The target was a mean nearest-neighbour distance of 1.3767 Å, with a tolerance of 0.0090 Å, and the candidates were 13 crystals of space group P-1 that contain oxygen. Each run used r2SCAN in VASP 6.6.1 and covered a single candidate.

For every candidate, the mean atomic mass had been known beforehand. The table below gave it.

```
candidate	mean atomic mass (u)
Zr2HfTiO8	45
ZnH2SO5	20
ZnGe2O5	36
Ba2Sr2Zr3HfO12	55
HfTiTaRuO8	53
CaNbVO6	31
BaGe2O5	45
SrGe2O5	39
Na2Co4CuAgO8	36
Li3AlMo2As2O14	28
CuWO4	52
MgGe2O5	31
CaGe2O5	33
```

For crystals of space group P-1 that contain oxygen, earlier results indicated that a higher mean atomic mass mostly went with a larger mean nearest-neighbour distance. We used this to choose among the candidates.

A first run was made for Ba2Sr2Zr3HfO12, giving 2.2129 Å. The last value exceeded the target, so ZnH2SO5, with its lower mean atomic mass of 20 u, was calculated next, giving 1.3753 Å. With the value inside the tolerance around the target of 1.3767 Å, this crystal was the answer, found after two runs.